# The mean nearest-neighbour distance of Nb2CN (Imm2) as a function of biaxial strain in the (001) plane

The question is at which biaxial strain in the (001) plane the mean nearest-neighbour distance of Nb2CN (Imm2) reaches 2.2497 Å, within 0.0005 Å. Calculations with SevenNet-0 in SevenNet answer it. Calculations are available only at 0, +0.5, +1 and +1.5 %, so the answer must be chosen from these settings.

Starting at +1 % gives 2.2466 Å. It is known that stretching a crystal usually moves its atoms apart. The present value is too low, so the search moves to +1.5 % and obtains 2.2499 Å. With this result inside the tolerance, the search stops.